Task: find the strain along [001] under uniaxial stress at which TiRu3O8 (C2/m) has a volume per atom of 10.15 Å³ (tolerance 0.01 Å³). Calculations are run with GFN1-xTB in tblite. No settings other than -3, -2, -1 and 0 % can be run.

A first run at 0 % gives 10.18 Å³. Result so far: too high. It is known that stretching a crystal usually gives it more volume. Accordingly, -2 % was run next and gave 10.12 Å³. The last two runs, joined by a straight line, put the target near -1.0 %. At -1 %, the nearest available setting, 10.15 Å³ is obtained. The value is within the tolerance, and the search was stopped here, after three runs.